**A crystal with the wanted elastic constant C11 among crystals that contain sulfur**

The target was an elastic constant C11 of 66.72 GPa, within 2.00 GPa. The candidates were 10 crystals that contain sulfur. I calculated one at a time, with PBE in CP2K 2026.2. Here is the volume per atom of each candidate from earlier calculations.

```json
[
  {"candidate": "PdS", "structure": "P4_2/mmc", "volume per atom (Å³)": 19.524},
  {"candidate": "Zn2SeS", "structure": "P-4m2", "volume per atom (Å³)": 21.968},
  {"candidate": "AgSbS2", "structure": "R3m", "volume per atom (Å³)": 24.484},
  {"candidate": "YAgS2", "structure": "R-3m", "volume per atom (Å³)": 21.566},
  {"candidate": "MgScS2I", "structure": "I-4m2", "volume per atom (Å³)": 27.637},
  {"candidate": "Cd3Se2S", "structure": "I-4m2", "volume per atom (Å³)": 28.741},
  {"candidate": "LaNi2PbS6", "structure": "Fm-3m", "volume per atom (Å³)": 19.213},
  {"candidate": "LiSbS2", "structure": "P-3m1", "volume per atom (Å³)": 21.197},
  {"candidate": "CdS", "structure": "zinc blende", "volume per atom (Å³)": 26.235},
  {"candidate": "MnCdS2", "structure": "P-3m1", "volume per atom (Å³)": 19.505}
]
```

Earlier results help here. For crystals that contain sulfur, those with a larger volume per atom mostly show a lower elastic constant C11. So the volume per atom guides the search.

I started with MnCdS2, which gave 110.65 GPa.

Too high. Next was AgSbS2, with a larger volume per atom of 24.484 Å³. The result was 72.30 GPa.

Drawing a straight line through the last two points gives a volume per atom of roughly 25.208 Å³. CdS, at 26.235 Å³, is the nearest one left. It gave 66.86 GPa.

This one fits, so I stopped here.